At which pressure does the lattice parameter b of W2MoS9 (Cmmm) reach 15.08 Å, within 0.03 Å? Answered by MACE-MPA-0 calculations in MACE. Runs are possible only at 0, 1, 2, 3 and 4 GPa.

The first setting, 0 GPa, gives 15.46 Å. So far the value is too high. It is known that pressure usually shortens the lattice parameters, so the next run uses 1 GPa and gives 15.32 Å. A straight line through the last two runs reaches the target near 2.7 GPa. The nearest available setting is 3 GPa, which gives 15.06 Å. This is within tolerance, and the search ends after three runs.